Calculations with PET-MAD-S 1.6 in UPET locate the share of Ta replaced by V that brings the volume per atom of TaN (WC type) to 10.78 Å³, within 0.10 Å³. The runs are restricted to 0, 33.3, 66.7 and 100 %.

At 66.7 % the result is 9.38 Å³. This is too low, and the direction is not yet known, so a second run is made at 100 %, giving 8.54 Å³. A straight line through the last two runs reaches the target at about 11 %, and the nearest available setting, 0 %, gives 10.74 Å³. The result matches the target of 10.78 Å³ within the tolerance, so the search ends after three runs.